For K3Na3Cu6As4 (Cm), the biaxial strain in the (001) plane was varied to bring the mean nearest-neighbour distance to 2.6740 Å, within 0.0007 Å. Each run was a PBEsol calculation in VASP 6.6.1. Runs were possible only at the settings -2.25, -1.5, -0.75 and 0 %, so the calculations were limited to these values.

At -1.5 %, the first calculation gave 2.6720 Å.

At this point the value was too low. From physics, stretching a crystal usually moves its atoms apart. Following this, 0 % was run next and gave 2.6755 Å.

The last two runs, joined by a straight line, pointed to about -0.64 %. Since the nearest available setting was -0.75 %, the run was made there. It gave 2.6753 Å.

Although the target of 2.6740 Å fell between the results of -1.5 % and -0.75 %, neither of these neighbouring settings came within the tolerance, so the search found no setting. The nearest result was 2.6753 Å, obtained with -0.75 %. Linear interpolation placed the target at roughly -1.05 %.